The goal is a minimum direct gap of 5.796 eV for SiO2 (P6_222), within 0.008 eV. We vary the strain along [0001] under uniaxial stress and calculate each setting with PBEsol in Quantum ESPRESSO 7.5. We can run the calculations only at -1, 0, +1 and +2 %.

We begin with 0 %, which gives 5.745 eV. The value is too low. With only one run we cannot tell the direction, so a second run at +2 % follows and gives 5.640 eV.

Fitting a straight line to the last two runs puts the target near −1.0 %. We take −1 %, the closest setting, which yields 5.791 eV. This meets the target of 5.796 eV within the tolerance, which ends the search after three runs.